# Finding the share of Co replaced by Ir that gives Co4C (Pm-3m) its wanted formation energy

Which share of Co replaced by Ir gives Co4C (Pm-3m) a formation energy of 0.63 eV/atom, within 0.02 eV/atom, is the question here, and calculations with PBE in the unnamed code settle it. Runs are available at 0, 25, 50, 75 and 100 % and at no other settings.

A first run at 75 % returns 0.47 eV/atom. The first value is too low, but the way up is not yet clear. A run at 25 % gives 0.27 eV/atom.

The result moves away from the target. We turn to the other side, at 100 %, and obtain 0.64 eV/atom. This meets the target of 0.63 eV/atom within the tolerance, so no further runs are needed.